# Finding the biaxial strain in the (001) plane that gives Al2GaInP4 (Cm) the wanted volume per atom

The aim was to find the biaxial strain in the (001) plane at which Al2GaInP4 (Cm) has a volume per atom of 22.11 Å³, to within 0.07 Å³, using GFN1-xTB calculations in tblite 0.8.0. Calculations are available only at -4.5, -3, -1.5 and 0 %, so the answer is limited to these settings.

The search began at 0 %, where the value is 22.69 Å³. So far the result is too high. Because stretching a crystal usually gives it more volume, the search continued with −3 % and obtained 21.96 Å³. Between −3 % and 0 % the value passes the target, so −1.5 % is chosen next. The result is 22.33 Å³. Between the neighbouring settings −3 % and −1.5 % the result crosses the target of 22.11 Å³, but neither lies within the tolerance, so no available setting fits. Of the two, −3 % comes closest with 21.96 Å³, and a linear estimate puts the target at about −2.4 %.